This section finds the strain along a shortest lattice vector under uniaxial stress at which the minimum direct gap of GaSe (single layer) comes to 2.756 eV, within 0.009 eV, using calculations with HSE06@PBE in GPAW. The geometries come from an earlier relaxation with PBE. Calculations are available only at -1, -0.5, 0, +0.5 and +1 %.

The calculation at -1 %, the first in the series, gives 2.776 eV.

At the first setting, which lies at the edge of the range, the value was too high. The search continues on the only side left, with -0.5 %, and the result is 2.729 eV. No available setting meets the target of 2.756 eV. Its value lies between the results for the neighbouring settings -1 % and -0.5 %, but both miss the tolerance. The nearest is -1 %, at 2.776 eV, and a linear interpolation places the target at about -0.79 %.